We calculate the density of Mn2CrNi3P3 (Amm2) with PBEsol in VASP at several values of the biaxial strain in the (010) plane, and stop when it reaches 7.237 g/cm³ within 0.009 g/cm³. At present the workflow accepts just the settings -3, -2, -1 and 0 %.

At 0 %, the first calculation yields 7.197 g/cm³.

The current value is too low, and stretching a crystal usually lowers its density. The next run therefore uses −2 % and returns 7.308 g/cm³.

Drawing a straight line through the last two results, we expect the target at about −0.7 %. The closest setting we can use is −1 %, which gives 7.239 g/cm³.

This falls within the tolerance, which completes the search in three runs.